To find the pressure that brings the band gap of BaSn2PbO6 (P4/mmm) to 1.5 eV within 0.1 eV, a series of PBEsol calculations was run in Quantum ESPRESSO. Calculations are, however, available only at 0, 5, 10 and 15 GPa, so the answer must be drawn from these settings alone.

At 0 GPa, the calculation yields 1.1 eV. At the extreme setting tried first, the value came out too low. This leaves only the settings on one side of it, and of these 10 GPa is the next to be tried, yielding 1.8 eV. Taking the last two results to lie on a straight line gives an estimate of about 5.7 GPa, and the run is made at the nearest available setting, 5 GPa. It gives 1.5 eV. As this is within the tolerance of the target, the search is complete, having required three runs in all.